# Which of the crystals of space group F-43m that contain tin has the elastic constant C11 we want

The question is which of 14 crystals of space group F-43m that contain tin has an elastic constant C11 of 140.6 GPa, within 7.0 GPa. I calculated the elastic constant C11 for one candidate at a time, with PET-OMat-S in UPET 0.3.1.

Here is the volume per atom of each candidate, taken from earlier calculations.

| candidate | volume per atom (Å³) |
|---|---|
| NiCuAuSn | 15.8 |
| Ni2AgSn | 15.0 |
| Ni2CuSn | 13.4 |
| MnAlPtSn | 17.5 |
| CoNiCuSn | 13.4 |
| Ni2AuSn | 15.2 |
| InAuPdSn | 20.6 |
| CsRbSnBr6 | 38.6 |
| Zr5SnN8 | 13.8 |
| LiMgPtSn | 17.0 |
| Li2CuSn | 15.6 |
| MnAlCoSn | 15.2 |
| HfNi4Sn | 13.7 |
| MnAlNiSn | 15.7 |

I went by a trend seen in earlier results for crystals of space group F-43m that contain tin. Those with a larger volume per atom mostly have a lower elastic constant C11.

1. The first candidate is NiCuAuSn. Its elastic constant C11 comes out as 90.2 GPa.
2. That is too low. So the next candidate has a smaller volume per atom: CoNiCuSn, at 13.4 Å³. It gives 134.3 GPa.

This is the one. The search among the crystals stops here.